In this part we want to find which of 8 crystals that contain silver has a Debye temperature of 200.9 K, within 7.0 K. The Debye temperature is calculated for one candidate at a time with SevenNet-0 in SevenNet.

For every candidate the mean atomic mass is already known, and we list it here.

| candidate | structure | mean atomic mass (u) |
|---|---|---|
| LiAgO | P4/mmm | 44 |
| Cu3Ag6Pd3Sn4 | Cm | 102 |
| Al4CoAgRu2 | R-3m | 60 |
| Al4AgPtRu2 | R-3m | 77 |
| NiAgSn2 | P-3m1 | 101 |
| Cu3Ag9Sn4 | Pm | 102 |
| Ta3AgW4 | Pm | 173 |
| Mg2CuAgAs2 | P-4m2 | 62 |

Among crystals that contain silver, earlier results show that a lower Debye temperature is mostly found where the mean atomic mass is higher. This guided our choice.

We started with Cu3Ag6Pd3Sn4, which gives 170.8 K.

The value is below the target, so we picked Al4AgPtRu2, which has a lower mean atomic mass (77 u). Its result is 271.1 K.

The linear estimate from the last two results is a mean atomic mass of about 94 u. We chose NiAgSn2, the nearest of those left at 101 u, and got 198.2 K.

So this is the crystal we were looking for.